Which biaxial strain in the (110) plane gives MnAl (CsCl type) the density we want

At what biaxial strain in the (110) plane does the density of MnAl (CsCl type) come to 4.898 g/cm³, to within 0.008 g/cm³? I looked for it with r2SCAN, run in VASP. The settings available to me are -0.5, 0, +0.5 and +1 %, and nothing in between.

At +0.5 %, the first result is 4.873 g/cm³.

Right now the value is too low. Since stretching a crystal usually lowers its density, I moved to 0 %. The value there is 4.913 g/cm³. The search ends without a match. The results for 0 % and +0.5 % bracket 4.898 g/cm³, and there is no setting between these two. Still, neither is close enough. I would report 0 %, which gives 4.913 g/cm³ and is the closer of the two. A linear estimate puts the crossing at about +0.19 %.